# Searching crystals that contain indium for a target density

Which of 14 crystals that contain indium has a density of 4.068 g/cm³, within 0.100 g/cm³? We calculate the density for one candidate at a time, with WC in SIESTA 5.4.2. The table gives the known mean atomic mass of each candidate.

```
candidate	mean atomic mass (u)
InP3 (R-3m)	51.94
In2S3 (R-3c)	65.16
In3SbP2 (I-4m2)	88.03
BaIn3 (Cu3Au type)	120.45
RbInS2 (I4/mcm)	66.10
In4Sb3I3 (P2/m)	120.53
ScGa2InO6 (R3)	39.52
Al3InP4 (R3m)	39.96
InP (I4/mcm)	72.90
In5AsP4 (I-4m2)	77.29
In2AsP (P3m1)	83.88
GaIn3Sb4 (P-43m)	112.65
AlInS3 (R-3)	47.60
In2HgTe4 (I-42m)	134.38
```

Among crystals that contain indium, a higher mean atomic mass mostly goes with a higher density, as earlier results show. This guides our next pick.

We start with In4Sb3I3. The result is 6.018 g/cm³. The result lies above the target. The next candidate needs a lower mean atomic mass. We take In2S3 (65.16 u) and get 4.826 g/cm³. Too high. Al3InP4 has a lower mean atomic mass, 39.96 u. Its result is 3.029 g/cm³. We draw a straight line through the last two points. It predicts the target near a mean atomic mass of 54.53 u. The closest remaining candidate is InP3 (51.94 u). Its result is 4.344 g/cm³. A straight line through the last two results puts the target at a mean atomic mass of about 49.43 u. AlInS3 comes nearest among those left, with 47.60 u. It gives 3.984 g/cm³. This crystal meets the target. No further calculation is needed.